The density of CdTe (zinc blende) as a function of share of Te replaced by Se

We seek the share of Te replaced by Se for which the calculated density of CdTe (zinc blende) equals 5.50 g/cm³ within 0.01 g/cm³. All runs use r2SCAN in VASP. The admissible settings are 0, 25, 50, 75 and 100 %, and no values between them are computed.

The first run, at 0 %, gives 5.65 g/cm³. An extreme setting was used first, and the value it produced is above the target. Because no setting lies further out, the search proceeds inward to 25 %, which gives 5.63 g/cm³. Since the last step did not go far enough, the search proceeds to 50 %, where the result is 5.60 g/cm³. The change was in the right direction but too small. Going on to 75 % gives 5.55 g/cm³. A linear estimate gives about 100 %. The next run uses the nearest available setting, 100 %, and yields 5.50 g/cm³. Since this value is within the tolerance, no further run is needed. In total, the search took five runs.

For reference, the runs described so far are listed below in chronological order.

```
share replaced (%),density (g/cm³)
0,5.65
25,5.63
50,5.60
75,5.55
100,5.50
```